Among 11 crystals of four elements, we look for an elastic constant C11 of 151.5 GPa, to within 20.0 GPa, running PET-OMAD-S in UPET for one candidate after another. From earlier calculations, each candidate has a known mean nearest-neighbour distance:

| candidate | mean nearest-neighbour distance (Å) |
|---|---|
| MgPb2SeS2 (P3m1) | 2.8044 |
| Al4Ga3As2P5 (R3m) | 2.3777 |
| Al2InAsP2 (I-4m2) | 2.4220 |
| TaMoCN (R3m) | 2.1305 |
| MgZn3Te2S2 (P3m1) | 2.4620 |
| Hf2TaC2N (P-3m1) | 2.2466 |
| TiAlMoC (P-6m2) | 2.2679 |
| AlIn2As2P (I-4m2) | 2.5112 |
| SrZnPdSi2 (I-4m2) | 2.6056 |
| HfTa2SiC4 (P3m1) | 2.0048 |
| ZnHgSeS (P3m1) | 2.4416 |

Earlier results for crystals of four elements show that those with a larger mean nearest-neighbour distance mostly have a lower elastic constant C11. This guides the choice.

With Al2InAsP2 as the starting point, the result is 127.1 GPa. Since the result falls short of the target, Al4Ga3As2P5 follows, with a smaller mean nearest-neighbour distance of 2.3777 Å, and yields 141.5 GPa. With a result matching 151.5 GPa, this crystal is the one looked for. It took two runs.